Using VASP 6.6.1 with PBEsol, we vary the share of Si replaced by Ge for NiSi2 (fluorite) until its mean nearest-neighbour distance comes to 2.34 Å, within 0.01 Å. Runs are possible only at 0, 37.5, 50, 75 and 100 %, so the answer is limited to these settings.

Starting from 75 %, the calculation returns 2.43 Å.
This is too high, and one run does not show which way to go. A second run at 100 % gives 2.46 Å.
Since the last step moved away from the target, we try 50 % on the other side. The result is 2.40 Å.
Right direction, not far enough: we move on to 0 % and obtain 2.34 Å.
The result is close enough to 2.34 Å, and no further runs are needed.